Which of 10 crystals that contain platinum has an elastic constant C33 of 287.5 GPa within 8.0 GPa? Candidates are calculated one at a time with PBE in CP2K 2026.2.

Known volumes per atom of the candidates, from earlier calculations, are as follows.

| candidate | volume per atom (Å³) |
|---|---|
| NiPtRu2 (P4mm) | 13.62 |
| CdPtS2 (P4/mmm) | 18.33 |
| LaPt2Sn (P4/mmm) | 22.24 |
| PtS (P4_2/mmc) | 19.18 |
| Al4CuPt (P4/mmm) | 17.16 |
| PdPtSe2 (P-3m1) | 19.17 |
| AuPt (P4/mmm) | 16.68 |
| AgPt (P4/mmm) | 16.56 |
| Al3CuPt (P3m1) | 15.83 |
| Al2Pt (I4/mmm) | 15.31 |

Earlier results for crystals that contain platinum show that a larger volume per atom mostly goes with a lower elastic constant C33. This guides the choice among crystals that contain platinum.

The search starts with PdPtSe2, which gives 156.4 GPa. Since the value falls short of the target, Al2Pt is chosen next for its smaller volume per atom of 15.31 Å³. Result: 347.3 GPa. Joining the last two results by a straight line gives a volume per atom of roughly 16.52 Å³ for the target. The closest candidate left is AgPt, with 16.56 Å³. It gives 192.2 GPa. From a straight line through the two latest results, the target corresponds to a volume per atom of about 15.79 Å³. The next candidate is Al3CuPt, at 15.83 Å³, with a result of 292.0 GPa. This crystal satisfies the requirement, so no further candidates are checked. Total: four runs.